The target is an effective hole mass of 1.93 mₑ, with a tolerance of 0.04 mₑ, among 9 crystals that contain lead. Each candidate is calculated in turn with PBEsol+D3 in SIESTA. Listed below is the minimum direct gap of the candidates, as found in earlier calculations.

```
candidate         structure  minimum direct gap (eV)
CsPb2Cl5             I4/mcm                    3.872
ZnPbI4                 P3m1                    2.161
RbPb2I5              I4/mcm                    1.794
CdPbI4                 P3m1                    2.274
CsPb2I5              I4/mcm                    1.856
CsPb2Br5             I4/mcm                    3.126
Mg3PbF8               Pm-3m                    4.921
MgPb3I8                P2/m                    2.575
KPbF3      cubic perovskite                    2.774
```

Within crystals that contain lead, earlier results point to a larger effective hole mass for those with a larger minimum direct gap, in most cases. This serves as a guide in the search.

The first candidate is CsPb2Br5, and its effective hole mass comes out as 1.25 mₑ. Too low. The search turns to Mg3PbF8, whose minimum direct gap of 4.921 eV is larger, and finds 1.94 mₑ. This crystal is the one that was looked for, found after two runs.